Runs with PBEsol in the unnamed plane-wave code are used to find the pressure at which Ga3Co2Ir (P4/mmm) reaches a density of 12.19 g/cm³. A deviation of up to 0.02 g/cm³ is accepted. Calculations are available only at 0, 3, 6 and 9 GPa.

Run 1 is at 0 GPa and gives 11.72 g/cm³.

A result that is too low calls for a change of setting. The change is chosen because pressure raises the density. 3 GPa is taken next. It yields 11.89 g/cm³.

By a straight line through the last two results, the target lies at about 8.3 GPa. Of the available settings, 9 GPa is nearest. It yields 12.19 g/cm³.

This value is close enough to the target. The search is complete.